The task: find the biaxial strain in the (001) plane at which Fe7Co (Im-3m) has a density of 8.041 g/cm³, within 0.010 g/cm³. We calculate with r2SCAN in VASP 6.6.1. Here the calculation accepts only a few settings, namely -2, -1, 0, +1 and +2 %.

We start with 0 % and obtain 8.079 g/cm³. So far the result is too high. We know that stretching a crystal usually lowers its density. This points us to +1 %, and the run there gives 8.036 g/cm³. This is within the tolerance, so the search stops here. Interpolating between the runs, we would reach exactly 8.041 g/cm³ at about +0.88 %.